Pressure required for a target change in volume per atom in In2SbP (R3m)

At which pressure does the change in volume per atom of In2SbP (R3m) come to -7.382 %, to within 0.400 %? Calculations with PBE in Quantum ESPRESSO 7.5 are used to find out. Permitted settings for the runs: 2, 4, 6 and 8 GPa.

Run 1 at 2 GPa gives -3.967 %. Because the first run was made at an end setting and gave a value above the target, the search can continue on one side only. The next run uses 4 GPa and gives -7.195 %. This is within the tolerance, and the search ends.